Searching crystals of space group Cmmm for a target maximum zone-centre phonon frequency without LO shift

We look among 12 crystals of space group Cmmm for a maximum zone-centre phonon frequency without LO shift of 323.06 cm⁻¹, within 20.00 cm⁻¹. The maximum zone-centre phonon frequency without LO shift is computed for a single candidate at a time, using PBEsol in VASP.

For each candidate, the bulk modulus comes from earlier calculations. They are listed here.

| candidate | bulk modulus (GPa) |
|---|---|
| MgCoF4 | 109.29 |
| HfSi2SnO8 | 248.89 |
| Al3Ag | 93.12 |
| HfGe2SnO8 | 219.59 |
| VMnO4 | 220.44 |
| Al3Ni5 | 184.79 |
| AlIn3Pt2 | 113.39 |
| NbAsO4 | 165.05 |
| NbAl | 154.90 |
| NbMnO4 | 143.24 |
| Li2MnF4 | 67.61 |
| ScNbO4 | 198.79 |

A rule of thumb guides the next pick. In earlier results for crystals of space group Cmmm, those with a higher bulk modulus mostly have a higher maximum zone-centre phonon frequency without LO shift.

The first candidate is HfGe2SnO8. Its maximum zone-centre phonon frequency without LO shift comes out at 796.32 cm⁻¹. To bring the value down, we need a lower bulk modulus. Al3Ag has 93.12 GPa and gives 328.10 cm⁻¹. So the search has found its crystal. It took two runs.